The target was a pressure of 8.2 GPa, within 0.6 GPa, for Cu (diamond), to be reached by choosing the volume per atom. The calculations were done with RPBE in VASP. No runs were possible at settings other than 17.757, 18.565, 19.372, 20.179, 20.986 and 21.794 Å³.

A first run was made at 19.372 Å³, giving 2.0 GPa.

The last value was too low. The next setting, 17.757 Å³, was taken from the side indicated by the fact that a smaller volume means a higher pressure, and the run gave 8.3 GPa.

That value was close enough to 8.2 GPa, and the search stopped there, having taken two runs.

Interpolated between the runs, the setting for exactly 8.2 GPa was about 17.783 Å³.